Using UPET 0.3.1 with PET-OMat-S, we calculate the transverse speed of sound of 11 crystals that contain bismuth, one at a time, looking for a value of 2.192 km/s within 0.050 km/s. For each candidate the mean nearest-neighbour distance is known from earlier work, and the values are shown below.

```json
[
  {"candidate": "Ni3CuSn2Bi (Cm)", "mean nearest-neighbour distance (Å)": 2.573},
  {"candidate": "InNi3AuBi (P3m1)", "mean nearest-neighbour distance (Å)": 2.663},
  {"candidate": "InNi2Bi (Pmn2_1)", "mean nearest-neighbour distance (Å)": 2.633},
  {"candidate": "CaScBiTe2Se2 (P2/m)", "mean nearest-neighbour distance (Å)": 2.855},
  {"candidate": "InFeBi2O6 (R3)", "mean nearest-neighbour distance (Å)": 2.124},
  {"candidate": "LaFe2BiO6 (R-3)", "mean nearest-neighbour distance (Å)": 2.067},
  {"candidate": "InNi3Bi (P-6m2)", "mean nearest-neighbour distance (Å)": 2.547},
  {"candidate": "HfTiCuBi3 (Pmm2)", "mean nearest-neighbour distance (Å)": 2.934},
  {"candidate": "CuAuSnBi (P3m1)", "mean nearest-neighbour distance (Å)": 2.731},
  {"candidate": "TlBiTe2 (R-3m)", "mean nearest-neighbour distance (Å)": 3.255},
  {"candidate": "AlFeBi2O6 (R3)", "mean nearest-neighbour distance (Å)": 2.021}
]
```

In earlier results for crystals that contain bismuth, crystals with a larger mean nearest-neighbour distance have usually had a lower transverse speed of sound. The search makes use of this trend.

The search begins with CaScBiTe2Se2, for which the result is 2.014 km/s. This is too low, so the next candidate should have a smaller mean nearest-neighbour distance: InNi3AuBi, with 2.663 Å. It gives 1.402 km/s. The rule of thumb fails here: InNi3AuBi lies further from the target than before. The mean nearest-neighbour distance is not all that counts, and the search continues. Since the value is too low, we try LaFe2BiO6, whose mean nearest-neighbour distance is smaller at 2.067 Å. The result is 2.780 km/s. This is too high, so the next candidate should have a larger mean nearest-neighbour distance: InNi3Bi, with 2.547 Å. It gives 1.937 km/s. Since the value is too low, we try InFeBi2O6, whose mean nearest-neighbour distance is smaller at 2.124 Å. The result is 2.201 km/s. As this falls within the tolerance, the search ends with this crystal, after five runs in total.